Biaxial strain in the (0001) plane and the minimum direct gap of GaS (P6_3/mmc)

For GaS (P6_3/mmc), the question was at which biaxial strain in the (0001) plane its minimum direct gap would equal 1.81 eV, within 0.04 eV. It was answered with PBE+D3 calculations run in GPAW 26.7.0. All crystal structures came from an earlier relaxation with PBE+D3(BJ). The calculations could be set up only at the following settings: -1.6, -0.8, 0, +0.8 and +1.6 %.

At +1.6 %, the first result was 1.24 eV. Because the first run had already used an extreme setting and its value was too low, the search could only move in one direction. The next run used +0.8 %, which gave 1.43 eV. From the last two runs, a linear estimate placed the target near -0.80 %. The closest setting that could be used was -0.8 %, where the value was 1.82 eV. The result matched the target of 1.81 eV within the tolerance, and no further runs were made.